**Search among crystals of four elements for a given minimum direct gap**

This entry records a search among 9 crystals of four elements for one with a minimum direct gap of 4.431 eV, to within 0.100 eV. Candidates are calculated one after another using PBE0@PBE in GPAW 26.7.0. The geometries were not relaxed in these calculations but taken from an earlier relaxation with rev-vdW-DF2.

The mean atomic mass of each candidate, known beforehand, is given in the table below.

```
candidate           mean atomic mass (u)
Pb4TeSeS2 (Pmm2)                   137.4
HgWSeO6 (P-42_1m)                   62.2
WMoTe2Se2 (Pm)                     115.5
CdMoTeO6 (P-42_1m)                  48.0
Ge3PbSe3S (Pm)                      86.8
Mo4TeSe5S2 (P3m1)                   80.9
MgSnSeS (P-6m2)                     63.5
GeSnTeSe (Pm)                       99.5
Mo2TeSe2S (P3m1)                    84.9
```

Earlier results for crystals of four elements show that those with a higher mean atomic mass mostly have a smaller minimum direct gap. This trend guides the choice of candidates here. First, Mo4TeSe5S2 was calculated, giving 1.452 eV. As the value is too low, the search moved to a lower mean atomic mass, choosing CdMoTeO6 (48.0 u). The calculation gave 5.418 eV. Drawing a straight line through the previous two results pointed to a mean atomic mass of about 56.2 u. Among those left, HgWSeO6 (62.2 u) was closest. Its result was 4.631 eV. The straight line through the two latest results met the target at a mean atomic mass of about 65.8 u, and MgSnSeS, at 63.5 u, was the nearest candidate left. It gave 1.916 eV. After four runs, no crystal meeting the condition has been found. The results and the search rule together place the mean atomic mass of the wanted crystal between 62.2 u and 63.5 u, a range that no remaining candidate occupies. Nearest to the target of 4.431 eV was HgWSeO6, with 4.631 eV.